**Screening crystals that contain selenium for a target density**

The task is to find, among 11 crystals that contain selenium, one whose density is 2.4 g/cm³ to within 0.2 g/cm³. Each candidate is calculated separately with PBE in the unnamed plane-wave code.

The mean atomic mass of every candidate is already known and is listed below.

```
candidate     structure  mean atomic mass (u)
Mg3Se            P4/mmm                  38.0
Sn3Se2             P31m                 102.8
GaAsSe3             R-3                  76.3
Mg3CdSe4         I4/mmm                  62.7
Ga2Se      antifluorite                  72.8
Al3SiSe            P3m1                  37.6
Pt3Se2           P4/mmm                 148.6
Sn2SeS3          I4/mmm                  68.8
HgSe2            P6/mmm                 119.5
Pb3TeSe2          P-3m1                 151.2
Be4TeSe3          P-43m                  50.1
```

For crystals that contain selenium, earlier results show that mean atomic mass and density mostly rise together: a higher mean atomic mass usually means a higher density. The choice follows from this. The first candidate is Pb3TeSe2, with a density of 7.9 g/cm³. The result is above the target. We therefore turn to a crystal with a lower mean atomic mass, namely Mg3CdSe4 (62.7 u), and obtain 4.8 g/cm³. To bring the value down, we pick a crystal whose mean atomic mass is lower: Mg3Se, at 38.0 u. The result is 2.5 g/cm³. No further crystals need to be checked, since this one is within the tolerance of the target.